Using LDA in GPAW, the volume per atom of SiGe2C (P3m1) is calculated at several values of the pressure until it comes to 15.5 Å³, within 0.1 Å³. The calculations are limited to 0, 4, 8, 12 and 16 GPa, and no other settings are possible.

Starting at 0 GPa, the value comes out as 17.2 Å³. So far the result is too high. From physics we know that pressure lowers the volume per atom. Following that, the next run is at 4 GPa, which gives 16.6 Å³. The linear estimate from the last two runs is about 11.3 GPa. The nearest setting that can be used is 12 GPa. It gives 15.5 Å³. This is within the tolerance, so the search stops here.